### TiTaN2 (P-6): adjusting the biaxial strain in the (0001) plane to reach a given strain normal to the plane

We want to know the biaxial strain in the (0001) plane for which the strain normal to the plane of TiTaN2 (P-6) comes to 1.0 % within 0.1 %. Calculations with MACE-MPA-0, carried out in MACE 0.3.16, will tell us. Keep in mind that runs are available only at -1.5, -0.75, +0.75 and +1.5 %, so the answer has to be one of these values.

Our first run is at +1.5 %, and it comes out at −0.9 %.

Our current result is too low, and we know that a crystal that is stretched in a plane usually gets thinner across it. This tells us which side of the range to search, and the next run, with +0.75 %, gives −0.4 %.

The linear estimate based on the last two runs is about −1.35 %. Since −1.5 % is the nearest setting we have, we run there and find 1.0 %.

This lies within the tolerance of the target, so the search ends here.